This search asks at which biaxial strain in the (0001) plane the density of CoNiCu2 (P3m1) reaches 9.489 g/cm³, within 0.020 g/cm³. PBEsol calculations in VASP answer it. The data set contains runs at -2.4, -1.6, -0.8 and 0 % only.

We start at 0 % and obtain 9.384 g/cm³. So far the result is too low. Because stretching a crystal usually lowers its density, the next run uses -1.6 % and obtains 9.595 g/cm³. From a linear estimate through the last two points, the target lies near -0.80 %. We take -0.8 %, the nearest setting, and get 9.488 g/cm³. The target, 9.489 g/cm³, is reached within the tolerance, and the search stops.